Finding the pressure that gives LaB6 (Pm-3m) a chosen mean nearest-neighbour distance

The task is to find the pressure at which LaB6 (Pm-3m) has a mean nearest-neighbour distance of 1.8112 Å, within 0.0010 Å, using LDA in CP2K. The choice is limited to 0, 2, 4, 6 and 8 GPa, since runs are possible only there.

The search starts at 0 GPa, which gives 1.8391 Å.
2 GPa comes next and gives 1.8316 Å. It was chosen because the value so far is too high and pressure usually brings the atoms closer together.
The last two runs, joined by a straight line, point to about 7.4 GPa. At 8 GPa, the nearest available setting, the value is 1.8108 Å.
The search therefore ends, since the result is within the tolerance.